The question addressed by these PBEsol calculations in GPAW is at which share of Se replaced by S the transverse speed of sound of PbSe (rock salt) equals 1.95 km/s, within a tolerance of 0.01 km/s. Only the settings 0, 50, 75 and 100 % were available for the runs.

At 100 %, the first calculation gives a value of 2.04 km/s. The opening run sat at one end of the available settings, and the value it produced was too high. The remaining candidates all lie on one side, so 50 % comes next. Its result is 1.95 km/s. The result lies within the tolerance, and the search is complete after two runs.